Using G0W0@PBEsol in VASP 6.6.1, we calculate the minimum direct gap of 13 crystals of space group R3m one at a time until one comes to 1.65 eV, within 0.09 eV. The crystal structures had been relaxed beforehand with a different method, PBEsol.

The candidates and their known mean atomic masses are as follows.

```
candidate	mean atomic mass (u)
AlInP2	50.9
Al2SbP	51.7
GaInAsP	72.6
MgHgTeSe	107.9
Mg2PCl	28.8
TiSiC2	25.0
K3Li3AsP	30.5
AgCNO	37.5
Tl3AsSe3	132.1
InGaZnO4	44.8
MgHgS2	72.3
ScGaAsP	55.1
MgSiN2	20.1
```

Among crystals of space group R3m, a higher mean atomic mass has mostly gone together with a smaller minimum direct gap in earlier results, and we use this to choose.

Our first choice is AgCNO. Its minimum direct gap is 3.50 eV.

To bring the value down, we pick MgHgTeSe, whose mean atomic mass of 107.9 u is higher. This yields 0.84 eV.

Too low. The next candidate, GaInAsP, has a lower mean atomic mass (72.6 u) and gives 1.05 eV.

The result lies below the target. We therefore move to AlInP2, with a lower mean atomic mass of 50.9 u, and obtain 2.33 eV.

A linear estimate based on the last two results suggests a mean atomic mass of about 62.4 u. We therefore calculate ScGaAsP, whose mean atomic mass of 55.1 u is the nearest remaining, and find 1.86 eV.

The result lies above the target. We therefore move to MgHgS2, with a higher mean atomic mass of 72.3 u, and obtain 1.48 eV.

It is worth recording where this search finishes. The bounds on the mean atomic mass are 55.1 u and 72.3 u, fixed by the results so far and by the guiding rule, and no untried crystal falls between them. The best we managed was 1.48 eV, for MgHgS2, after six runs in total.